The question was at which share of Se replaced by S the band gap of ZrHfSe4 (single layer) reaches 0.776 eV, to within 0.030 eV. I've tried to answer it with PBE calculations in CP2K. Bear in mind that the only settings available for runs are 0, 37.5, 62.5, 75 and 100 %.

The first run, at 0 %, gave 0.522 eV. The opening run took the setting at one limit of the range and fell short. Every remaining candidate therefore lay on one side, and 62.5 % came next, giving 0.779 eV.

That falls within the tolerance, so no further runs were needed. Interpolating between the runs, exactly 0.776 eV would be reached at about 61.8 %.